The aim is to find the strain along [11-20] under uniaxial stress at which the density of Hf2Ti2VN5 (R-3m) reaches 9.761 g/cm³, within 0.009 g/cm³. Calculations with PET-OMAD-S in UPET 0.3.1 are used to answer this. Calculations are available only at the settings -4.5, -3, -1.5 and 0 %.

The initial run is made at 0 % and gives 9.568 g/cm³. At this stage the value was too low. It is known that stretching a crystal usually lowers its density. The search therefore turned to -1.5 %, and the result was 9.629 g/cm³. From the last two runs, a linear estimate puts the target at roughly -4.7 %. At -4.5 %, the nearest setting available, the result is 9.755 g/cm³. This meets the target of 9.761 g/cm³ within the tolerance, and the search concludes after three runs.

The table below lists all runs described above, in the order in which they were carried out.

```
strain (%),density (g/cm³)
0,9.568
-1.5,9.629
-4.5,9.755
```